## A wanted transverse speed of sound among crystals that contain gallium

Target: a transverse speed of sound of 3.280 km/s, within 0.060 km/s. Candidates: 9 crystals that contain gallium. I calculate them one by one with PBE, in CP2K 2026.2. I already have the mean atomic mass for each candidate. It is listed here:

| candidate | mean atomic mass (u) |
|---|---|
| Ga2InN3 (I-4m2) | 49.38 |
| YZnGaO4 (R3m) | 41.14 |
| GaIn2As2P (Imm2) | 80.03 |
| Hf2AlGa (Cmmm) | 113.42 |
| GaIn2Sb2N (P3m1) | 92.81 |
| ZnGaInTe4 (I-4) | 108.62 |
| LiGaSe2 (I-42d) | 58.65 |
| Ga3In2As2P3 (Cm) | 68.16 |
| Ga2Au (antifluorite) | 112.14 |

For crystals that contain gallium, I know from earlier results that the transverse speed of sound is mostly lower when the mean atomic mass is higher. I pick candidates accordingly.

Starting with Ga2Au: 1.341 km/s. That is below the target. Next is YZnGaO4, with a lower mean atomic mass of 41.14 u. Result: 3.274 km/s. That is the crystal sought. I needed two runs to find it.